Searching crystals that contain iron for a wanted net spin moment per atom

We look for a crystal with a net spin moment per atom of 0.951 μB, within 0.040 μB. There are 10 crystals that contain iron to choose from. Each candidate is calculated on its own, with vdW-DF2 in SIESTA 5.4.2. We did not relax the structures with the same method. The relaxation was done before, with PBEsol.

Earlier calculations give the density of states near the Fermi level of each candidate. The table lists them.

```
candidate    structure  DOS within 0.2 eV of the Fermi level (states/eV per atom)
MnFe2Co5Pt2       P4mm                                                        0.9
Fe3Ni2            R-3m                                                        1.0
FeCo2              R3m                                                        1.0
MnFe2Ni5Pt2       P4mm                                                        1.2
MnFe2NiPt2      P4/mmm                                                        0.8
Ti2MnFeO6           R3                                                        0.4
FeCo3           P4/mmm                                                        1.0
FeNiB2            Amm2                                                        0.4
FePd3           P4/mmm                                                        0.7
ZnFeCo2Ni4        Pmm2                                                        0.8
```

Which candidate comes next? For crystals that contain iron, earlier results help. A higher density of states near the Fermi level there mostly means a larger net spin moment per atom.

The first candidate is MnFe2Ni5Pt2. The calculation gives 1.217 μB. The result is too high, so we go to a lower density of states near the Fermi level. The next candidate is Fe3Ni2 (density of states near the Fermi level 1.0 states/eV per atom). We get 1.829 μB. For Fe3Ni2, the value went the wrong way. The rule of thumb does not hold here. The density of states near the Fermi level is not the only factor. The search goes on. To bring the value down, we move to a lower density of states near the Fermi level and take FePd3, at 0.7 states/eV per atom. The calculation gives 0.970 μB. This matches the target of 0.951 μB. The search ends here.